We search 15 crystals that contain strontium for a formation energy of -0.410 eV/atom, allowing 0.090 eV/atom. One candidate at a time is calculated with PBE in Quantum ESPRESSO 7.5. Before the search, the volume per atom of each candidate is known from previous calculations, as listed below.

```json
[
  {"candidate": "Sr2TaSnO6 (P4/mmm)", "volume per atom (Å³)": 14.3},
  {"candidate": "SrZrAl2Ge2 (Imm2)", "volume per atom (Å³)": 21.4},
  {"candidate": "Sr2HfRuO6 (P4/mmm)", "volume per atom (Å³)": 13.3},
  {"candidate": "SrH2 (fluorite)", "volume per atom (Å³)": 16.8},
  {"candidate": "SrTiO3 (I4/mcm)", "volume per atom (Å³)": 12.2},
  {"candidate": "Sr2TiSnO6 (P4/mmm)", "volume per atom (Å³)": 13.0},
  {"candidate": "Sr2Si (antifluorite)", "volume per atom (Å³)": 37.1},
  {"candidate": "SrAl2Si2 (P-3m1)", "volume per atom (Å³)": 22.7},
  {"candidate": "SrMgZnN2 (P2/m)", "volume per atom (Å³)": 14.2},
  {"candidate": "SrHfSb2Te2 (P4mm)", "volume per atom (Å³)": 28.9},
  {"candidate": "SrLaNbZnO6 (F-43m)", "volume per atom (Å³)": 13.1},
  {"candidate": "SrPbS2O6 (Pm)", "volume per atom (Å³)": 15.0},
  {"candidate": "SrMoO4 (I4_1/a)", "volume per atom (Å³)": 15.2},
  {"candidate": "SrNi2Ge2 (I4/mmm)", "volume per atom (Å³)": 18.2},
  {"candidate": "Sr2Ag2BiAs (P-6m2)", "volume per atom (Å³)": 28.3}
]
```

For crystals that contain strontium, earlier results link volume per atom and formation energy: where the volume per atom is larger, the formation energy is mostly higher. This trend guides the choice.

For the first candidate, Sr2Ag2BiAs, the result is -0.673 eV/atom.

This is too low, so the next candidate has a larger volume per atom: SrHfSb2Te2, at 28.9 Å³. It gives -0.746 eV/atom.

The step to SrHfSb2Te2 went the wrong way, contrary to the rule of thumb. The volume per atom is only part of the picture. To raise the result, a candidate with a larger volume per atom is needed, and Sr2Si (37.1 Å³) is calculated next, giving -0.353 eV/atom.

The match is within the tolerance, so the search over crystals is complete.